Sifting through crystals that contain germanium in pursuit of a given volume per atom

Here the search runs over 12 crystals that contain germanium: the aim is a volume per atom of 23.6 Å³, within 0.7 Å³, and each candidate is calculated on its own with PBEsol in VASP 6.6.1. The mean atomic mass of each candidate is already known, and is listed below.

```json
[
  {"candidate": "SiGeSnPbO8 (Imm2)", "mean atomic mass (u)": 46.2},
  {"candidate": "Co2Ni2SiGe (P-6m2)", "mean atomic mass (u)": 56.0},
  {"candidate": "ZrSiGe2 (Pmm2)", "mean atomic mass (u)": 66.1},
  {"candidate": "GeO2 (P6_322)", "mean atomic mass (u)": 34.9},
  {"candidate": "SiGeSn (Cm)", "mean atomic mass (u)": 73.1},
  {"candidate": "SiGe3Sn2 (P3m1)", "mean atomic mass (u)": 80.6},
  {"candidate": "Ge4SnPb (P3m1)", "mean atomic mass (u)": 102.7},
  {"candidate": "Co3Ge2Se2 (R-3m)", "mean atomic mass (u)": 68.6},
  {"candidate": "Si3Ge (Pmn2_1)", "mean atomic mass (u)": 39.2},
  {"candidate": "Si3Ge3Sb8 (Pm)", "mean atomic mass (u)": 91.2},
  {"candidate": "Ag4SiGePb2S8 (C2)", "mean atomic mass (u)": 75.2},
  {"candidate": "TaSi3Ge4 (P-4m2)", "mean atomic mass (u)": 69.5}
]
```

Previous results for crystals that contain germanium suggest a useful rule: where the mean atomic mass is higher, the volume per atom is mostly larger too. The search makes use of this.

We start with Ge4SnPb, which gives 27.6 Å³. Too high, so we turn to a lower mean atomic mass, choosing Si3Ge3Sb8 (91.2 u), which gives 31.9 Å³. Here the rule of thumb fails: the value for Si3Ge3Sb8 moves away from the target, so the mean atomic mass cannot be all that matters. The search carries on. Since the value is above the target, a crystal with a lower mean atomic mass comes next. ZrSiGe2, whose mean atomic mass is 66.1 u, yields 19.5 Å³. A straight line through the last two results puts the target at a mean atomic mass of about 74.4 u. The nearest of the remaining candidates is Ag4SiGePb2S8, at 75.2 u, and it gives 23.2 Å³. That settles it: this is the crystal that meets the target of 23.6 Å³.